## Selecting among crystals with the Heusler structure by elastic constant C11

Calculations with PBE in VASP are used to find, among 11 crystals with the Heusler structure, one whose elastic constant C11 is 384.3 GPa within 5.0 GPa. Candidates are taken one at a time. The table below gives the mean nearest-neighbour distance of each candidate, taken from earlier calculations.

```
candidate  mean nearest-neighbour distance (Å)
NbAlFe2                                   2.56
RbNaAu2                                   3.40
Ga2AgAu                                   2.87
TiTaCu2                                   2.68
CuAg2Sn                                   2.87
TiGa2Ag                                   2.79
ScInAg2                                   2.95
LiMg2Pt                                   2.78
LiGa2Pt                                   2.68
LiZn2Au                                   2.70
CuHg2Sn                                   3.07
```

For crystals with the Heusler structure, previous results indicate that the mean nearest-neighbour distance and the elastic constant C11 tend to move in opposite directions, a larger mean nearest-neighbour distance mostly accompanying a lower elastic constant C11. The next candidate is chosen with this in mind.

The first candidate is CuAg2Sn, with an elastic constant C11 of 74.6 GPa. This is too low, so the next candidate has a smaller mean nearest-neighbour distance: NbAlFe2, with 2.56 Å. It gives 385.7 GPa. The search therefore ends here, after two runs, with this crystal as the answer.